At which pressure the lattice parameter c of AlCuAg2 (P4/mmm) comes to 3.620 Å, within 0.005 Å, is settled here by calculations with PBEsol in GPAW. Only the settings 0, 4, 8 and 16 GPa were available for the runs.

A first run is made at 0 GPa and gives 3.727 Å. It is known that pressure usually shortens the lattice parameters. With the present value too high, the next run therefore uses 8 GPa, which yields 3.661 Å. From a straight line through the last two points, about 13.0 GPa should reach the target. Running at the nearest setting, 16 GPa, gives 3.617 Å. The tolerance is satisfied at this point, which concludes the search.